The task is to find which of 12 crystals that contain oxygen has a minimum direct gap of 4.75 eV, within 0.10 eV. The minimum direct gap is calculated for one candidate at a time with SCAN in VASP 6.6.1. Values of formation energy for each candidate, from earlier calculations, are listed below.

| candidate | structure | formation energy (eV/atom) |
|---|---|---|
| Sr2TaBiO6 | C2/m | -2.78 |
| Mg4SiGeO8 | F-43m | -2.88 |
| CaHfO3 | P4mm | -3.64 |
| ZrTiPb2O6 | Pmm2 | -2.65 |
| SrZr2PbO6 | P4/mmm | -3.18 |
| Sr2TiSnO6 | P4/mmm | -3.01 |
| Ta2PbBi2O9 | I4/mmm | -2.23 |
| Mg4HfSiO8 | F-43m | -3.22 |
| WO3 | P-42_1m | -2.29 |
| GeO2 | I4_1/amd | -1.79 |
| MgSb2O6 | P-42_1m | -1.87 |
| ZrTiPb2O6 | P4mm | -2.65 |

Among crystals that contain oxygen, a higher formation energy has mostly been found together with a smaller minimum direct gap in earlier results. This trend is used to select candidates. First run: Sr2TaBiO6, with a minimum direct gap of 2.77 eV. The result falls short of the target. The next candidate has a lower formation energy: CaHfO3 (-3.64 eV/atom), which gives 4.75 eV. Result: CaHfO3, with 4.75 eV. The target of 4.75 eV is met after two runs.